This section traces a search for the shear strain between [110] and [001] at which the mean nearest-neighbour distance of BaSrTi2O6 (P4/mmm) equals 2.1037 Å, within 0.0010 Å, based on PBEsol calculations performed in VASP 6.6.1. No settings other than 0, +1.5, +3 and +4.5 % were considered in the runs.

Starting at 0 %, the result is 2.1191 Å. A value that is too high at the very end of the range leaves only one direction open. The search accordingly moves to +3 %, where the result is 2.0953 Å.

From a linear estimate based on the last two runs, the target should lie near +1.9 %. A run at the nearest available setting, +1.5 %, gives 2.1044 Å. That result is close enough to the target, so no further runs are needed. In total the search took three runs.